### Adjusting pressure to reach a target lattice parameter c in HgS (P3_121)

At which pressure does HgS (P3_121) have a lattice parameter c of 9.32 Å, to within 0.01 Å? Calculations with PBEsol in GPAW 26.7.0 are used to answer this. At present, the calculations can be carried out at 0, 1, 2 and 4 GPa only.

A first run at 2 GPa comes out at 9.41 Å.

Our value at this stage is too high, and pressure usually shortens the lattice parameters. The next setting is therefore 4 GPa, with a result of 9.32 Å.

That is close enough to 9.32 Å, and the search stops after two runs.